### Searching crystals that contain indium for one with a wanted volume per atom

Finding which of the 15 crystals that contain indium has a volume per atom of 33.2 Å³, within 0.9 Å³, meant calculating the candidates one after the other, which I did with SevenNet-l3i5 in SevenNet. The mean atomic mass was known beforehand for all candidates, and I have listed it in the table below.

| candidate | mean atomic mass (u) |
|---|---|
| Nb6InSn (P-4m2) | 99 |
| Ga2InBi3 (P3m1) | 147 |
| GaIn2SbP2 (P3m1) | 81 |
| AlGaIn3Sb5 (Cm) | 105 |
| AlIn5As4P2 (Pmm2) | 80 |
| InAgSnO4 (Pmc2_1) | 58 |
| ZnIn2SiO6 (R-3) | 42 |
| Y3InN4 (R-3m) | 55 |
| AlInSe3 (P6_3/mmc) | 76 |
| Al3InN4 (P3m1) | 31 |
| Ga2InAs3 (P3m1) | 80 |
| LiInS2 (P3m1) | 46 |
| Sc2Hf2InN5 (R-3m) | 63 |
| AlGa2InSb4 (Cm) | 96 |
| InB3N4 (P3m1) | 25 |

Earlier results for crystals that contain indium show that those with a higher mean atomic mass mostly have a larger volume per atom, and I used this to guide the choice.

My first choice was Ga2InBi3, and its volume per atom turned out to be 35.6 Å³. That is too high, so next I took a crystal with a lower mean atomic mass: AlGaIn3Sb5, whose mean atomic mass is 105 u. It gave 33.8 Å³. That matches 33.2 Å³, so this crystal is the one the search was after.